Question: which of 12 crystals of three elements has a Drude plasma energy of 4.195 eV, within 0.200 eV? The Drude plasma energy is calculated for one candidate at a time with PBEsol in the unnamed code.

Known Fermi velocity per candidate, taken from previous calculations:

```
candidate          mean Fermi velocity (×10⁵ m/s)
TaVC (P3m1)                                 2.602
Hf2AlC (R-3m)                               5.455
TiGaRu2 (P4/mmm)                            3.953
La2CuAu (P4/mmm)                            4.084
HfRu2Ge (P4/mmm)                            2.683
InCu2Au (P4/mmm)                           11.338
TiTa2Al (P4/mmm)                            2.922
Ti2CuRh (P4mm)                              2.563
Zn2CuPd (P4/mmm)                            8.649
AlCu2Pt (Heusler)                          10.227
TiCuS2 (P-3m1)                              3.503
Ti2AlN (R3m)                                3.480
```

The choice of candidate relies on earlier results for crystals of three elements, in which a higher Fermi velocity mostly came with a higher Drude plasma energy.

For Zn2CuPd, calculated first, the result is 7.941 eV.

A lower Fermi velocity should lower the result. Candidate HfRu2Ge (2.683 ×10⁵ m/s) gives 3.266 eV.

Linear estimate from the last two results: Fermi velocity about 3.869 ×10⁵ m/s. Closest remaining candidate TiGaRu2 (3.953 ×10⁵ m/s) gives 4.988 eV.

A linear estimate through the last two points gives a Fermi velocity of about 3.368 ×10⁵ m/s. Candidate Ti2AlN (3.480 ×10⁵ m/s) is nearest and gives 3.715 eV.

Being below the target, this result points to a crystal with a higher Fermi velocity. TiCuS2, whose Fermi velocity is 3.503 ×10⁵ m/s, gives 4.051 eV.

This crystal is the one sought. Search complete.